Tuning the volume per atom of Ag2PSe (R-3m) by pressure

The pressure giving a volume per atom of 18.07 Å³ ± 0.07 Å³ for Ag2PSe (R-3m) is sought. Runs are made with PBE in SIESTA 5.4.2. No settings other than 0, 2.5, 5 and 7.5 GPa can be run.

The search begins at 0 GPa, which gives 19.48 Å³. The value so far is too high. Since pressure lowers the volume per atom, the next setting was taken on the side this indicates: 5 GPa, which gave 18.46 Å³. The last two runs, joined by a straight line, put the target near 6.9 GPa. At 7.5 GPa, the nearest available setting, 18.05 Å³ is obtained. This meets the target of 18.07 Å³ within the tolerance. No further runs were made.